Suppose we need a crystal with a density of 4.787 g/cm³, within 0.100 g/cm³, and we have 13 crystals that contain oxygen to choose from. The density is calculated with SevenNet-l3i5 in SevenNet, one candidate at a time.

For each candidate the mean atomic mass is known in advance, as the following table shows.

```
candidate,structure,mean atomic mass (u)
Sr2NbAlO6,P4/mmm,39
MgAl4SnO8,C2/m,27
BaZrAl2O6,I-42m,38
Zn2SnO4,Pbam,45
Ba3Ti2SnO9,Cmm2,51
ZrGe2SnO6,Amm2,45
Si2GeSnO8,Cmm2,31
Os2Bi2O7,Fd-3m,83
CsGaSeO,Pmm2,74
SrCaZr2O6,Imm2,41
Zn2CdNiO4,Cm,46
ZrO2,C2/m,41
ZrTi2Pb3O9,P4mm,64
```

Earlier results for crystals that contain oxygen show that those with a higher mean atomic mass mostly have a higher density as well, and we can use this to guide our choice.

A first calculation for ZrGe2SnO6 gives 5.218 g/cm³.

The result is too high. Following our rule, we turn to SrCaZr2O6, which has a lower mean atomic mass of 41 u, and obtain 4.830 g/cm³.

So this is the crystal we were looking for, with a result close enough to 4.787 g/cm³. The search took two runs.